One at a time, 13 crystals that contain zirconium are calculated with PET-OMat-S in UPET 0.3.1 until one reaches a formation energy of -0.53 eV/atom, within 0.04 eV/atom. Earlier calculations provide these mean nearest-neighbour distances for the candidates:

```
candidate,structure,mean nearest-neighbour distance (Å)
Zr3Cu4Pd,Im-3m,2.7718
ZrAlNi,P-62m,2.5832
ZrMoSi,Fmmm,2.6261
ZrVCN,P4/mmm,2.1645
Zr2GaSi3,C2/m,2.6022
ZrPtSi,Pnma,2.5878
ZrCoSi2,Pmn2_1,2.4503
Zr2CN,P4/mmm,2.3251
ZrSiGe,Fdd2,2.7033
Zr2Hf2CN3,P-6m2,2.3007
ZrHf,R-3m,3.1791
ZrCd2,I4/mmm,3.1117
Zr2GaFe3,P6_3/mmc,2.6011
```

For crystals that contain zirconium, earlier results show mean nearest-neighbour distance and formation energy mostly rising together. A larger mean nearest-neighbour distance therefore points to a higher formation energy.

For ZrAlNi, the first candidate, the formation energy comes out as -0.65 eV/atom. Since the result lies below the target, ZrSiGe comes next, with a larger mean nearest-neighbour distance of 2.7033 Å. Its value is -0.55 eV/atom. The search ends here. This crystal meets the target of -0.53 eV/atom.